### Screening of crystals of space group C2 for a target mean nearest-neighbour distance

Calculations with rigid-ion Morse in LAMMPS 22 Jul 2025 are used to find, among 15 crystals of space group C2, one with a mean nearest-neighbour distance of 1.97 Å within 0.01 Å. Each calculation treats a single candidate. Known values of the mean atomic mass for the candidates are as follows.

| candidate | mean atomic mass (u) |
|---|---|
| TiSiO4 | 23 |
| Ti2GeO6 | 29 |
| MgZn3Ge4O12 | 35 |
| ZrTiGe4O12 | 35 |
| Ti2SiO6 | 24 |
| Mg3Zn5O8 | 33 |
| Ca2ZnCoSi4O12 | 25 |
| MgZn2O3 | 34 |
| Zr6TiGeO16 | 38 |
| ScAlSi2O7 | 22 |
| Si2GeSnO8 | 31 |
| Ti3GeO8 | 29 |
| ZrSi2GeO8 | 29 |
| Si2SnO6 | 30 |
| MgSi2GeO7 | 24 |

Among crystals of space group C2, a higher mean atomic mass has mostly gone with a larger mean nearest-neighbour distance in earlier results, and the choice is made accordingly. The search begins with ScAlSi2O7. Its mean nearest-neighbour distance is 1.67 Å. The result falls short of the target. The next candidate is therefore MgZn3Ge4O12, whose mean atomic mass is higher at 35 u. Its result is 1.76 Å. The value lies below the target. Choosing a higher mean atomic mass, the next candidate is Zr6TiGeO16 at 38 u, giving 1.96 Å. The crystal thus meets the target of 1.97 Å, and no further candidate is examined.